Here we search among 9 sheets that contain platinum for one with an effective hole mass of 1.9 mₑ, within 0.1 mₑ. Each candidate is calculated in turn with r2SCAN+D3(BJ) in VASP 6.6.1. The table below gives the minimum direct gap for each candidate, as obtained in earlier calculations.

| candidate | form | minimum direct gap (eV) |
|---|---|---|
| Pt2SnSe4S2 | 2 layers | 1.496 |
| TiPt2Se4S2 | 2 layers | 0.642 |
| Pt2Sn2SeS7 | single layer | 2.188 |
| PtO2 | 4 layers | 2.293 |
| PtSn2S6 | single layer | 2.226 |
| PtSnSe2S2 | single layer | 1.758 |
| HfPtSe2S2 | single layer | 1.212 |
| HfPt2S6 | single layer | 1.795 |
| PtSnS4 | 2 layers | 1.595 |

To choose the next candidate, we rely on a trend seen in earlier results for sheets that contain platinum: a larger minimum direct gap mostly comes with a larger effective hole mass.

PtSnS4 goes first, with an effective hole mass of 0.4 mₑ. Since this falls short, the next candidate should have a larger minimum direct gap. We take PtSn2S6, with 2.226 eV, and get 0.5 mₑ. The value is too low. PtO2 has a larger minimum direct gap, namely 2.293 eV, so it comes next, giving 1.9 mₑ. So this is the crystal in question, and no further candidates need to be checked.